At which biaxial strain in the (0001) plane does the mean nearest-neighbour distance of Zr3HfSe8 (P-3m1) come to 2.6567 Å, within 0.0005 Å? To answer this, LDA calculations are run in SIESTA at several settings. The set of settings for which runs can be carried out is fixed to 0, +0.5, +1 and +1.5 %.

The first run, at 0 %, gives 2.6533 Å.

The next setting follows from the fact that stretching a crystal usually moves its atoms apart. Since the value so far is too low, the run is made at +0.5 %, and the result is 2.6566 Å. With 2.6566 Å at +0.5 %, the target is met, and the search ends after two runs.